Goal: find the share of Cu replaced by Ni at which AlCu (C2/m) has a formation energy of −0.570 eV/atom, give or take 0.010 eV/atom. Method: SevenNet-0 in SevenNet. For this check, the available settings are 0, 20, 60, 80 and 100 %, so the answer has to come from one of those.

Starting at 20 % gives −0.317 eV/atom. Above target. To see which way to go, the next run is at 80 %, with −0.568 eV/atom. That meets the target of −0.570 eV/atom within the tolerance. The search is finished.